Finding the pressure at which LiBC (P6_3/mmc) reaches the wanted lattice parameter a

At what pressure does LiBC (P6_3/mmc) reach a lattice parameter a of 2.7190 Å, to within 0.0020 Å? I run PBEsol calculations in ABINIT to answer that. Keep in mind that the setup allows 0, 3, 6 and 12 GPa and nothing else.

My first run is at 0 GPa. It gives 2.7407 Å. At this point the result is too high, and pressure usually shortens the lattice parameters. That points to 3 GPa, and the run there gives 2.7300 Å. The linear estimate from the last two runs puts the target at about 6.1 GPa. At 6 GPa, the closest setting I can use, the value is 2.7202 Å. It falls within the tolerance, which ends the search after three runs.